### The strain along [110] under uniaxial stress required for a set volume per atom in Sr2HfSnO6 (I4/m)

For Sr2HfSnO6 (I4/m), the volume per atom depends on the strain along [110] under uniaxial stress. Using LDA in the unnamed code, we search for the strain along [110] under uniaxial stress that gives 13.04 Å³, within 0.01 Å³. Consider only -1, 0, +1 and +2 %, since runs at any other setting are not possible here.

Start with 0 %. The result is 12.97 Å³. With the value too low, the next setting is chosen on the side indicated by the fact that stretching a crystal usually gives it more volume. This is +2 %, and the result is 13.12 Å³.

A linear estimate based on the last two runs gives about +0.9 %. At +1 %, the nearest available setting, the result is 13.04 Å³. The value 13.04 Å³ at +1 % satisfies the condition. The search ends after three runs.